Calculations with PBEsol in VASP are used to determine the biaxial strain in the (001) plane at which the mean nearest-neighbour distance of YSc7N8 (P2/m) comes to 2.19 Å, within a tolerance of 0.01 Å. For this question we are restricted to runs at -4.5, -3, -1.5 and 0 %.

The first run, at −1.5 %, gives 2.22 Å. The result up to this point is too high. It is known that stretching a crystal usually moves its atoms apart, so the setting has to be shifted accordingly, and with −3 % the calculation gives 2.21 Å. Moving further in the same direction, to −4.5 %, follows from the last step having come up short. The result there is 2.19 Å. With this result inside the tolerance, the search stops, having taken three runs in total.